This part records a search among 10 crystals of space group P3m1 for a band gap of 2.401 eV, within 0.060 eV. Each candidate was calculated on its own with LDA in GPAW. The structures used here had already been relaxed with PBE. Here are the candidates with their mean atomic mass, which I had before the search.

```
candidate,mean atomic mass (u)
LuScBi2O6,73.39
Mg8SeS7,31.11
In2SbAs,106.58
GaAu,133.35
MgZn7O8,38.12
Ga2AsN,57.09
In3SbP2,88.03
TiTaNb2Co8,73.84
Ge2SnTeSe2,91.59
MgCd5Se3S3,76.62
```

Among crystals of space group P3m1, the earlier calculations mostly pair a higher mean atomic mass with a smaller band gap. I applied this rule only to crystals of space group P3m1 when choosing the next candidate.

The first candidate was LuScBi2O6. Its band gap came out as 1.624 eV.

The value lies below the target, so I went on to MgZn7O8, whose mean atomic mass is lower (38.12 u). It gave 0.822 eV.

With MgZn7O8 the value moved away from the target, which the rule of thumb did not predict. The mean atomic mass is not the whole story, and I continued. To bring the value up, I turned to a crystal with a lower mean atomic mass. That was Mg8SeS7, at 31.11 u, which gave 2.369 eV.

That matches the target of 2.401 eV within the tolerance, which makes this crystal the one sought. The search took three runs.